For ScInO3 (R3c), which pressure gives a band gap of 3.15 eV, within 0.02 eV? Each run is a PBEsol calculation in FLEUR. Runs can be made only at 0, 3, 6, 9 and 12 GPa. Settings in between cannot be run.

The search begins at 3 GPa, with a result of 2.92 eV. The result is below the target. To find the direction, a second run is made at 6 GPa. Result: 3.01 eV. By a linear estimate the target lies near 10.7 GPa. The nearest setting available is 12 GPa. Result: 3.16 eV. The result is close enough to the target 3.15 eV. No further run is needed.